# YSc2Ga3N6 (P3m1): finding the right pressure for a target volume per atom

Take YSc2Ga3N6 (P3m1). Which pressure gives it a volume per atom of 10.39 Å³, to within 0.02 Å³? We'll find out by running PBEsol in VASP. We can't pick any setting we like. We can run at 0, 3, 6 and 9 GPa, and only there.

Let's begin at 0 GPa. We get 10.81 Å³. Our value is too high. Because pressure lowers the volume per atom, the next step is 6 GPa. It gives 10.52 Å³. Draw a straight line through the last two runs. It hits the target at about 8.7 GPa. The nearest setting we can use is 9 GPa. There we get 10.39 Å³. Close enough to 10.39 Å³. We can stop.